For Al3Ga5As4P4 (R3m), the question is which biaxial strain in the (10-10) plane brings the density to 4.011 g/cm³ within 0.008 g/cm³. Calculations with PBEsol in VASP 6.6.1 were used to find out. Because the available runs cover just -1, 0, +1 and +2 %, the question can only be answered to the resolution of these settings.

I started at 0 %, which gives 4.122 g/cm³. It is known that stretching a crystal usually lowers its density. As the result up to this point was too high, this pointed towards +1 %, which gave 4.066 g/cm³.

The last two runs, joined by a straight line, point to about +2.0 %. At +2 %, the closest setting to that, the value is 4.010 g/cm³. This lies close enough to the target of 4.011 g/cm³, and the search was therefore stopped after three runs.